**How a crystal with a target longitudinal speed of sound is picked out from crystals of space group P4/mmm**

Here it is shown how one of 11 crystals of space group P4/mmm can be found with a longitudinal speed of sound within 0.200 km/s of 2.903 km/s. Each calculation is made with PET-MAD-S 1.6 in UPET and covers a single candidate.

For each candidate, the volume per atom has been calculated before. The values are as follows.

| candidate | volume per atom (Å³) |
|---|---|
| NaSc2AgSe4 | 21.535 |
| Mg2AgAu | 17.629 |
| CsSnI2Br | 45.077 |
| TaSF2 | 19.322 |
| CsGeI2F | 33.214 |
| Sn3PbSeS3 | 25.989 |
| Sn2SN | 19.119 |
| Sc5InN6 | 11.498 |
| BaSrF4 | 17.955 |
| CsGeI2Br | 39.178 |
| HfTiCN | 11.005 |

Among crystals of space group P4/mmm, a larger volume per atom has mostly been found together with a lower longitudinal speed of sound in earlier results. The search is guided by this rule.

The first candidate is Sc5InN6, for which a longitudinal speed of sound of 8.784 km/s is obtained. The result lies above the target. For this reason CsSnI2Br is taken next, as its volume per atom is larger (45.077 Å³). A value of 2.579 km/s is obtained. This result is too low, so a crystal with a smaller volume per atom is chosen next: CsGeI2F, whose volume per atom is 33.214 Å³. It gives 3.102 km/s. This crystal is therefore the one that was looked for, and the search is complete.